I ask at which strain along a shortest lattice vector under uniaxial stress the film height of InAgI2 (single layer) reaches 5.35 Å, within 0.01 Å, and answer it with PBE calculations in GPAW 26.7.0. For this question I am restricted to runs at -1.6, -0.8, 0, +0.8 and +1.6 %.

Beginning with 0 %, I get 5.41 Å. The value is above the target. A single run does not tell me the direction, so I try -1.6 % next and get 5.48 Å. A straight line through the last two runs reaches the target at about +1.37 %. The nearest setting available is +1.6 %, which gives 5.35 Å. This is within the tolerance, so I stop here.